Target: a volume per atom of 17.391 Å³ for CoCuSn2 (P-3m1), with a tolerance of 0.010 Å³. We vary the biaxial strain in the (11-20) plane and calculate each case with PET-MAD-S 1.6 in UPET. Any run has to use one of -1.5, -1, -0.5 and 0 %. Settings in between are not available.

We start at -0.5 % and get 17.548 Å³. We are too high at the moment. We know that stretching a crystal usually gives it more volume. That points to -1 %, which gives 17.472 Å³.

A straight line through the last two runs reaches the target at about -1.53 %. The nearest available setting is -1.5 %, and it gives 17.396 Å³. That is inside the tolerance. No further runs are needed.